We searched 12 films that contain oxygen for one with an electron affinity of 2.06 eV, to within 0.20 eV. Candidates were calculated one after the other with PBEsol in Quantum ESPRESSO. From earlier calculations, the band gap of each candidate is known. We list these values here.

| candidate | crystal structure | film | band gap (eV) |
|---|---|---|---|
| Al2SiO5(001) | Cmcm | 13.6 Å | 4.926 |
| NaTaO3(001) | Pnma | 10.9 Å | 2.966 |
| NaIO4(001) | I4_1/a | 14.7 Å | 1.980 |
| ZrHfO4(001) | P2/c | 5.3 Å | 3.784 |
| AgAsO2(001) | C2 | 6.3 Å | 2.229 |
| Li2PdO2(010) | Immm | 5.7 Å | 1.108 |
| SiGeO4(010) | P2_1/c | 8.7 Å | 2.918 |
| Ti3V2O10(001) | – | 7 Å, V at the surface | 0.230 |
| SnO2(100) | P4_2/mnm | 7.2 Å | 1.621 |
| SiO2(001) | C2/c | 13.7 Å | 2.034 |
| HfO2(001) | P4_2/mnm | 8.0 Å | 3.274 |
| ScNbO4(100) | Pmn2_1 | 6.8 Å | 2.438 |

Among films that contain oxygen, a larger band gap mostly goes with a smaller electron affinity, according to earlier results. This guides which candidate to try next.

For the first candidate, SiO2(001), the calculation yields an electron affinity of 4.73 eV.

Since the result is too high, we moved to a larger band gap and calculated ZrHfO4(001) (3.784 eV), obtaining 2.14 eV.

With this result, the crystal is identified after two runs.